# Tuning In2SeS (Pmn2_1) to a wanted minimum direct gap by varying the biaxial strain in the (001) plane

The question is at which biaxial strain in the (001) plane the minimum direct gap of In2SeS (Pmn2_1) reaches 2.15 eV, within 0.01 eV. I answered it with mBJ calculations in VASP. The crystal structures were relaxed beforehand with r2SCAN, not with the method used for these values. You can't pick an arbitrary value here. Runs are possible only at -1.6, -0.8, 0, +0.8 and +1.6 %.

Starting at 0 %, the run gives 2.17 eV. Too high, but a single run doesn't show the trend. A second run at −1.6 % gives 2.12 eV. Drawing a straight line through the last two points puts the target near −0.64 %. The closest setting I can use is −0.8 %, and it gives 2.15 eV. The result is within the tolerance around the target, which ends the search after three runs.